Calculations with PBEsol in Quantum ESPRESSO 7.5 are used, one candidate at a time, to find which of 11 crystals that contain zinc has a formation energy of −1.804 eV/atom to within 0.080 eV/atom. From earlier calculations, the mean nearest-neighbour distance is available for every candidate. These values appear in the table that follows.

\begin{tabular}{lr}
\hline
candidate & mean nearest-neighbour distance (Å) \\
\hline
La6ZnInC2 (P4/mmm) & 2.779 \\
Hf2ZnSi (P4/mmm) & 2.818 \\
Cu2ZnSnS4 (I-42m) & 2.300 \\
ZnPbSe2 (R-3m) & 2.765 \\
Zn4AlInO7 (P6\_3/mmc) & 1.953 \\
Zn2CuAuSi2 (F222) & 2.486 \\
ZnSnO3 (R3c) & 2.006 \\
ZnAgRe2 (P4/mmm) & 2.611 \\
MgZnO2 (Pm) & 1.968 \\
ZnNi (CsCl type) & 2.459 \\
Nb3Zn (Pmm2) & 2.647 \\
\hline
\end{tabular}

As earlier results for crystals that contain zinc show, those with a larger mean nearest-neighbour distance tend to have a higher formation energy, which serves as a guide in choosing candidates.

1. With ZnSnO3 as the first candidate, the result is −1.610 eV/atom.
2. Since the value is too high, a crystal with a smaller mean nearest-neighbour distance is chosen next. This is Zn4AlInO7, with 1.953 Å, and it gives −1.814 eV/atom.

The tolerance is satisfied, which identifies this crystal as the one the search was looking for.